# Dependence of the mean nearest-neighbour distance of Al2TeC (R3m) on strain along [1-100] under uniaxial stress

The question is which strain along [1-100] under uniaxial stress gives Al2TeC (R3m) a mean nearest-neighbour distance of 2.1298 Å, allowing 0.0006 Å. It is settled by PBEsol calculations in Quantum ESPRESSO 7.5. Calculations are available only at the following settings: -3, -2, -1 and 0 %.

The search begins at -2 %, with a result of 2.1332 Å. It is known that stretching a crystal usually moves its atoms apart. With the current value too high, the next run uses -3 % and yields 2.1297 Å. With that, the result lies within the tolerance, and the search stops after two runs. Interpolation between the runs places an exact 2.1298 Å at roughly -2.97 %.